**Screening of crystals that contain ruthenium by elastic constant C33**

Among 8 crystals that contain ruthenium, the aim is to find one whose elastic constant C33 equals 494.4 GPa to within 6.0 GPa. Candidates are calculated one after another with PBE in GPAW.

The table below lists the formation energy of every candidate, taken from earlier calculations.

| candidate | formation energy (eV/atom) |
|---|---|
| Ga2CoRu (P4/mmm) | -0.2728 |
| CoRu2W (P4/mmm) | -0.0258 |
| NiRu2 (CdI2 type) | 0.1380 |
| Al2CoRu (P4/mmm) | -0.5975 |
| TaCo2Ru (P4/mmm) | -0.2102 |
| BaCuRuAs2 (I-4m2) | -0.4920 |
| CoRuSi2 (P4/mmm) | -0.4715 |
| NbCoRu2 (P4/mmm) | -0.1496 |

Within crystals that contain ruthenium, earlier results link a higher formation energy to a higher elastic constant C33 in most cases. The candidates are chosen accordingly.

1. First, CoRuSi2 is calculated, giving an elastic constant C33 of 399.4 GPa.
2. This result is too low, so the next candidate has a higher formation energy: Ga2CoRu, with -0.2728 eV/atom. It gives 292.1 GPa.
3. Contrary to the rule of thumb, Ga2CoRu lies further from the target than the previous candidate. Other factors besides the formation energy evidently matter, and the search goes on. To raise the value, the next candidate is NiRu2, with a higher formation energy of 0.1380 eV/atom. Its result is 492.1 GPa.

This crystal fulfils the condition, which concludes the search.